Our aim was to locate the thickness of a film with (010) faces at which Ba3P4 (Fdd2) has a band gap of 0.51 eV, allowing a deviation of 0.02 eV, and we did this through a series of PBE calculations in the unnamed plane-wave code. The set of settings we were able to run comprises 4.6, 9.2, 13.8 and 18.3 Å and nothing else.

At 18.3 Å, the first calculation returned 0.45 eV. Since the first result was too low and had come from a setting at the edge of the range, every remaining candidate lay on a single side of it. The search moved to 9.2 Å, and this run gave 0.60 eV. The results at 9.2 Å and 18.3 Å lie on either side of the target, so we continued at 13.8 Å, between them, obtaining 0.51 eV. Since this is within the tolerance, the search was complete.